Identifying a crystal with a given minimum optical phonon frequency among crystals of space group R3m

We sought to identify which of 12 crystals of space group R3m has a minimum optical phonon frequency of 44.42 cm⁻¹, to within 2.00 cm⁻¹, by calculating the minimum optical phonon frequency of one candidate at a time with r2SCAN in the unnamed code.

Values of volume per atom for each candidate, taken from earlier calculations, are listed below.

| candidate | volume per atom (Å³) |
|---|---|
| Sc3GaInN5 | 11.2 |
| Al3GaInN5 | 11.6 |
| GaBAs2 | 18.1 |
| Al3GaInAs5 | 23.9 |
| In5As3P2 | 27.4 |
| Al4GaAsP4 | 20.9 |
| Fe3PO7 | 11.8 |
| Zn5Cd2Se7 | 24.4 |
| Al3GaInP5 | 21.5 |
| AlGa2In2As5 | 25.0 |
| Al2Ga3N5 | 11.0 |
| Al7As6P | 22.5 |

In previous work on crystals of space group R3m, crystals with a larger volume per atom were found for the most part to have a lower minimum optical phonon frequency. This observation informed the order in which candidates were examined. The first candidate, Al2Ga3N5, gave a minimum optical phonon frequency of 95.03 cm⁻¹. With the result above the target, the search moved to Al3GaInAs5, whose volume per atom is larger at 23.9 Å³, and obtained 41.79 cm⁻¹. A straight line through the last two results places the target at a volume per atom of about 23.3 Å³. Of the remaining candidates, Al7As6P (22.5 Å³) comes closest, and it gave 43.85 cm⁻¹. As the value lies within the tolerance, this is the crystal sought, found after three runs.